Searching over the share of I replaced by Cl to reach a target formation energy for ZnTl2I4 (P2_1)

Our goal was a formation energy of -0.77 eV/atom, within 0.02 eV/atom, for ZnTl2I4 (P2_1). The question was which share of I replaced by Cl gave this, and we found out by calculation with PBE in VASP 6.6.1. We restricted ourselves to 0, 25, 50, 75 and 100 %, because no calculations could be carried out at any other setting.

We began with a run at 75 %, which gave -1.03 eV/atom. The result was too low. With only one point we could not know which way to go, so a second run at 50 % followed. It gave -0.94 eV/atom.

We drew a straight line through the last two results. It crossed the target at about 3 %, so we ran the nearest available setting, 0 %, and got -0.76 eV/atom. This was within the tolerance, so the search stopped here.